Finding the strain along [11-20] under uniaxial stress that gives ScIn3O6 (R3) the wanted mean nearest-neighbour distance

For ScIn3O6 (R3), we search for the strain along [11-20] under uniaxial stress that gives a mean nearest-neighbour distance of 2.1238 Å within 0.0010 Å, calculating each setting with MACE-MPA-0 in MACE. Keep in mind that calculations are available only at -2, -1, 0 and +1 %, so the answer has to be one of these settings.

The first run, at 0 %, gives 2.1269 Å. So far the result is too high. Recall that stretching a crystal usually moves its atoms apart. Following that, we try -2 % next and obtain 2.1152 Å.

The results at -2 % and 0 % lie on either side of the target. A run at -1 %, between the two, gives 2.1209 Å. No setting meets the tolerance. The target of 2.1238 Å lies between the results for -1 % and 0 %, which are neighbouring settings, but neither result is close enough. The closer of the two is -1 %, with 2.1209 Å. A straight line between the two results reaches 2.1238 Å at about -0.5 %.